Here we search for the biaxial strain in the (001) plane that gives Cs4Br3Cl (Cmmm) a mean nearest-neighbour distance of 3.7182 Å, with a tolerance of 0.0020 Å, by running PBE calculations in Quantum ESPRESSO. Runs are available at -1.5, -1, -0.5 and 0 % and at no other settings.

Starting at -1 %, the calculation returns 3.7123 Å. It helps to recall that stretching a crystal usually moves its atoms apart. With the value too low, this points us toward -0.5 %, which gives 3.7220 Å. No setting reaches the target within the tolerance. The target of 3.7182 Å lies between the results for the neighbouring settings -1 % and -0.5 %, but neither result is close enough. The closest is -0.5 %, with 3.7220 Å. A straight line between the two results reaches the target at about -0.70 %.